Finding a set maximum zone-centre phonon frequency without LO shift among crystals of space group Fm-3m that contain chlorine

This entry searches 10 crystals of space group Fm-3m that contain chlorine for one with a maximum zone-centre phonon frequency without LO shift of 287 cm⁻¹, within 2 cm⁻¹. Candidates are calculated one by one with PBEsol in VASP 6.6.1.

Earlier calculations give the mean nearest-neighbour distance of each candidate:

| candidate | mean nearest-neighbour distance (Å) |
|---|---|
| Cs2ZrCl6 | 2.73 |
| K2LaAgCl6 | 2.88 |
| Cs2LaAgCl6 | 2.91 |
| Cs2PtCl6 | 2.61 |
| Cs2TiCl6 | 2.62 |
| Li2TlBiCl6 | 2.96 |
| K2WCl6 | 2.59 |
| Cs2AgSbCl6 | 2.86 |
| Cs2NaSbCl6 | 2.87 |
| Rb2LaAgCl6 | 2.89 |

For crystals of space group Fm-3m that contain chlorine, earlier results indicate that the maximum zone-centre phonon frequency without LO shift is mostly lower where the mean nearest-neighbour distance is larger. The search uses this to decide which candidate to try. Li2TlBiCl6 is calculated first. It gives 273 cm⁻¹. The result is below the target. Rb2LaAgCl6 has a smaller mean nearest-neighbour distance (2.89 Å) and is tried next. It gives 295 cm⁻¹. A straight line through the last two points meets the target near a mean nearest-neighbour distance of 2.92 Å. Among those left, Cs2LaAgCl6 is nearest with 2.91 Å. Its result is 288 cm⁻¹. This is the one that was looked for, with the target of 287 cm⁻¹ met.